For K3Bi (P6_3/mmc), we vary the pressure until the lattice parameter c matches 10.013 Å within 0.040 Å. All runs use PBEsol in VASP. The available settings are limited to 0, 1, 2 and 4 GPa.

The first run, at 0 GPa, gives 10.874 Å. So far the result is too high. From physics, pressure usually shortens the lattice parameters. This points to 2 GPa, and the run gives 10.366 Å. A straight line through the last two runs reaches the target at about 3.4 GPa. The nearest available setting is 4 GPa, which gives 10.029 Å. The result meets the target of 10.013 Å within the tolerance, so the search stops after three runs.